# Determination of the biaxial strain in the (110) plane required for a target density in TiCo2Ir (P4/mmm)

The biaxial strain in the (110) plane at which the density of TiCo2Ir (P4/mmm) reaches 11.51 g/cm³, within 0.02 g/cm³, was determined from MACE-MPA-0 calculations performed with MACE. No runs are possible at settings other than -1, -0.5, 0, +0.5 and +1 %.

The search was started at 0 %, where 11.67 g/cm³ was found.
The value obtained so far was too high. Since stretching a crystal usually lowers its density, the search moved to +1 %, which gave 11.52 g/cm³.
The deviation from the target of 11.51 g/cm³ is smaller than the tolerance, and the search was stopped at this point.